To find which of 10 crystals that contain antimony has a density of 6.6 g/cm³ within 0.1 g/cm³, I calculated the density for one candidate at a time with PBEsol+D3(BJ) in VASP 6.6.1. The mean atomic mass is already known for every candidate, as listed below.

```json
[
  {"candidate": "BiSbTe3", "structure": "C2/m", "mean atomic mass (u)": 143},
  {"candidate": "Ga3SbP2", "structure": "P3m1", "mean atomic mass (u)": 65},
  {"candidate": "AlSb", "structure": "zinc blende", "mean atomic mass (u)": 74},
  {"candidate": "GaInSbN", "structure": "Pmm2", "mean atomic mass (u)": 80},
  {"candidate": "Ga2In2SbAs3", "structure": "Pm", "mean atomic mass (u)": 89},
  {"candidate": "Al2In2SbAs3", "structure": "Pm", "mean atomic mass (u)": 79},
  {"candidate": "AlBSbAs", "structure": "Pmm2", "mean atomic mass (u)": 59},
  {"candidate": "Al3B3SbP2N3", "structure": "P31m", "mean atomic mass (u)": 28},
  {"candidate": "Mg2SbN3", "structure": "Cmc2_1", "mean atomic mass (u)": 35},
  {"candidate": "LaAl2SbO6", "structure": "P4/mmm", "mean atomic mass (u)": 41}
]
```

What helps in picking candidates is that, for crystals that contain antimony, earlier results mostly pair a higher mean atomic mass with a higher density. First up is AlSb, with a density of 4.3 g/cm³. That is too low, so the next candidate should have a higher mean atomic mass: BiSbTe3, with 143 u. It gives 7.7 g/cm³. To bring the value down, the next candidate needs a lower mean atomic mass. That is GaInSbN, with 80 u, which gives 6.6 g/cm³. So this crystal is the one, found after three runs.